Task: among 11 crystals of space group P1, find one whose mean nearest-neighbour distance is 2.307 Å, within 0.030 Å. The mean nearest-neighbour distance comes from PET-OMat-S calculations in UPET 0.3.1, done one at a time. The candidates and their known mean atomic masses are as follows.

| candidate | mean atomic mass (u) |
|---|---|
| Pt8SeS7 | 116.50 |
| SiSnC8 | 24.29 |
| Al2Ga2Se3S3 | 52.65 |
| NaAgBi2P4Se12 | 81.02 |
| HfTiSi2O8 | 34.21 |
| AlGaIn2Se3S3 | 65.94 |
| Ag4SiGeS6 | 60.38 |
| Li2AlInSeS3 | 41.35 |
| TaNbP2 | 83.95 |
| Al3In5N8 | 47.94 |
| AlGaBiP | 84.16 |

For crystals of space group P1, earlier results show that the mean nearest-neighbour distance is mostly larger where the mean atomic mass is higher. This helps in choosing which candidate to try.

The first calculation, for Pt8SeS7, gives 2.341 Å. The value lies above the target, so the next candidate needs a lower mean atomic mass. AlGaBiP, with 84.16 u, gives 2.496 Å. This is against the rule of thumb: AlGaBiP lies further from the target. Other factors besides the mean atomic mass matter. The search continues. Since the value is too high, Ag4SiGeS6 is chosen next for its lower mean atomic mass, 60.38 u. It gives 2.288 Å. This is the crystal the search was aiming for.